This section finds, by PET-OMat-S+D3(BJ) calculations in UPET, the biaxial strain in the (0001) plane at which the mean nearest-neighbour distance of ZnO (wurtzite) comes within 0.001 Å of 1.994 Å. Calculations are available only at 0, +0.75, +1.5 and +2.25 %.

The search begins at 0 % with a result of 1.989 Å. It is known that stretching a crystal usually moves its atoms apart. As the value so far is too low, the search continued with +0.75 %. The result was 1.994 Å. This is within the tolerance of the target, and the search ends.